The task: among 13 crystals that contain molybdenum, find one with a shear modulus of 133 GPa, give or take 4 GPa. Each candidate is calculated separately with PET-OMat-S, using UPET 0.3.1. Earlier calculations give the formation energy for each candidate, as listed here.

<table>
<tr><th>candidate</th><th>structure</th><th>formation energy (eV/atom)</th></tr>
<tr><td>TaWMo2N2</td><td>P4mm</td><td>−0.45</td></tr>
<tr><td>FeMoPbP</td><td>Pm</td><td>0.06</td></tr>
<tr><td>Ti3CrMoN5</td><td>I4mm</td><td>−1.20</td></tr>
<tr><td>Ta4Co2WMo</td><td>P4/nmm</td><td>−0.10</td></tr>
<tr><td>MoSi2</td><td>P6_222</td><td>−0.45</td></tr>
<tr><td>ZrPt4MoSi6</td><td>Pm</td><td>−0.63</td></tr>
<tr><td>V2Mo8Si3Ge3</td><td>C2</td><td>−0.32</td></tr>
<tr><td>Ta3Ga2Mo3C4</td><td>P3m1</td><td>−0.39</td></tr>
<tr><td>CrMoN2</td><td>Pmm2</td><td>−0.47</td></tr>
<tr><td>TaWMo2P4</td><td>Pmm2</td><td>−0.66</td></tr>
<tr><td>Ga7Mo</td><td>Fm-3m</td><td>0.10</td></tr>
<tr><td>V2WMo</td><td>Heusler</td><td>−0.09</td></tr>
<tr><td>TiMoSi2</td><td>Pmn2_1</td><td>−0.53</td></tr>
</table>

Among crystals that contain molybdenum, a higher formation energy has mostly gone with a lower shear modulus in earlier results, which tells us where to look. We start with FeMoPbP, which gives 44 GPa. This is too low, so a crystal with a lower formation energy is chosen next: TaWMo2P4, with a formation energy of −0.66 eV/atom. It gives 135 GPa. The result is close enough, so the search can stop here with this crystal.